# Which biaxial strain in the (0001) plane gives SiC (R3m) the wanted volume per atom

Target: a volume per atom of 9.95 Å³ for SiC (R3m), within 0.04 Å³. The biaxial strain in the (0001) plane is varied. Runs use MEAM in LAMMPS. Runs are available only at -2.4, -1.2, 0, +1.2 and +2.4 %.

Run 1 at 0 % gives 10.35 Å³. The value so far is too high. Since stretching a crystal usually gives it more volume, the next setting is -2.4 %. It gives 9.98 Å³. That is close enough to 9.95 Å³. Search done after two runs.